Calculations with r2SCAN+D3(BJ), run in the unnamed plane-wave code, are used to find the number of layers at which AuBr (P4_2/ncm) has a minimum direct gap of 1.93 eV to within 0.02 eV. The available settings are limited to 1, 2, 3 and 5 layers.

At 3 layers, the first result is 1.98 eV. The value is too high. With only one run the direction is unknown, so a second run follows at 1 layer, giving 2.35 eV. The last step went the wrong way, so the next run is at 5 layers, on the other side. It gives 1.93 eV. The result is close enough to the target, and no further runs are needed.